The target is a mean nearest-neighbour distance of 2.5344 Å for CoPt (R-3m), with an accepted deviation of 0.0020 Å. The required thickness of a film with (11-20) faces is found from a series of PBE calculations in VASP 6.6.1. Calculations can be performed only at 4.1, 5.4, 6.8 and 8.1 Å.

Starting at 8.1 Å, the first result is 2.5395 Å. With the first run made at a limit of the range and its value too high, settings on only one side are left for consideration. 5.4 Å is selected next. The result is 2.5055 Å. The target is enclosed by the runs at 5.4 Å and 8.1 Å. A setting between them, 6.8 Å, is therefore chosen, and 2.5332 Å is obtained. This is within the tolerance around the target of 2.5344 Å, and the search is ended after three runs.